At what biaxial strain in the (0001) plane does the density of W2MoO9 (P-3m1) reach 5.770 g/cm³, within 0.010 g/cm³? This is determined by calculations with MACE-MPA-0 in MACE. Calculations are possible at 0, +1.2, +2.4 and +3.6 % and at no other settings.

The search begins at +2.4 %, with a result of 5.746 g/cm³. The value obtained is too low. Physically, stretching a crystal usually lowers its density. The search accordingly proceeds to +1.2 %, with a result of 5.799 g/cm³. Neither +1.2 % nor +2.4 % gives a result within the tolerance, although the target of 5.770 g/cm³ lies between them and no setting exists between the two. Of these, +2.4 % is closer, with 5.746 g/cm³. By a straight line between the two results, the target would be reached at about +1.9 %.